At which biaxial strain in the (001) plane does the mean nearest-neighbour distance of YAl8Cu4 (I4/mmm) reach 2.6326 Å, within 0.0030 Å? This is answered by calculations with PBEsol in VASP. The admissible settings are -1.5, 0, +1.5 and +3 %, and no values between them are computed.

The first run, at 0 %, gives 2.6172 Å. The value so far is too low. Since stretching a crystal usually moves its atoms apart, the next setting is +1.5 %, which gives 2.6323 Å. The result lies within the tolerance of the target value, and the search stops after two runs.